## Matching a target shear modulus across crystals of two elements

Which of 11 crystals of two elements reaches a shear modulus of 20.23 GPa, within 0.90 GPa? We answer this with Stillinger-Weber in LAMMPS, calculating one candidate at a time. The table below shows the volume per atom of each candidate, as found in earlier calculations.

```
candidate	volume per atom (Å³)
CdS (wurtzite)	24.83
HgTe (wurtzite)	33.70
ZnSe (wurtzite)	22.77
ZnS (R3m)	19.75
CdS (P6_3mc)	24.83
HgSe (zinc blende)	28.15
ZnTe (wurtzite)	28.39
GaN (zinc blende)	11.48
ZnSe (R3m)	22.77
HgS (zinc blende)	25.13
HgS (P6_3mc)	25.13
```

For crystals of two elements, earlier results link a larger volume per atom to a lower shear modulus in most cases, and the choice of the next candidate follows this trend. CdS (P6_3mc) comes first and gives a shear modulus of 41.69 GPa. To bring the value down, the next candidate is ZnTe, with a larger volume per atom of 28.39 Å³. It gives 20.11 GPa. This is the crystal the search looks for, so the search stops.